## Locating a crystal with a chosen ionisation energy among films with (110) faces

The question is which of 8 films with (110) faces has an ionisation energy of 4.80 eV, within 0.08 eV. We calculate the ionisation energy for one candidate at a time, with r2SCAN in GPAW. The calculations used structures that had first been relaxed with LDA. For each candidate, the band gap is known from previous calculations, as listed here.

| candidate | crystal structure | film | band gap (eV) |
|---|---|---|---|
| MgO(110) | – | 8 Å, Mg at the surface | 3.53 |
| Mg3Cd2O5(110) | – | 8 Å, Cd at the surface | 1.31 |
| ZnSe(110) | zinc blende | 11.8 Å | 2.44 |
| GaCuSe2(110) | I-42d | 7.8 Å | 1.49 |
| GaN(110) | – | 8 Å, Ga at the surface | 2.11 |
| Ga3In2N5(110) | – | 8 Å, In at the surface | 0.28 |
| Ta2O5(110) | Cmmm | 11.0 Å | 2.89 |
| SiO2(110) | rutile | 14.7 Å | 4.77 |

Previous results for films with (110) faces suggest a rule we can use here: a larger band gap mostly comes with a higher ionisation energy. We pick candidates accordingly.

The first calculation, for SiO2(110), gives 8.20 eV. We are above the target and go to a smaller band gap: the calculation for Ga3In2N5(110), with a band gap of 0.28 eV, yields 4.68 eV. Too low. The next candidate should have a larger band gap, so we take Mg3Cd2O5(110), whose band gap is 1.31 eV. Result: 5.38 eV. The search ends here without a match. The results so far and the rule that guided the search indicate that the wanted crystal should have a band gap between 0.28 eV and 1.31 eV, but none of the untried candidates falls in that range. The closest result came from Ga3In2N5(110), with 4.68 eV. In all, three runs were made.